We look for the strain along [001] under uniaxial stress that gives Ru2Si3 (P-4c2) a mean nearest-neighbour distance of 2.313 Å, to within 0.001 Å. Each run is a PET-MAD-S 1.6+D3(BJ) calculation in UPET. We may pick from -4.5, -3, -1.5 and 0 %. No other setting can be run.

First try: -3 %. This gives 2.310 Å.
Our value is too low. Because stretching a crystal usually moves its atoms apart, the search moves toward -1.5 %. That run gives 2.313 Å.
It meets the tolerance. In total the search took two runs.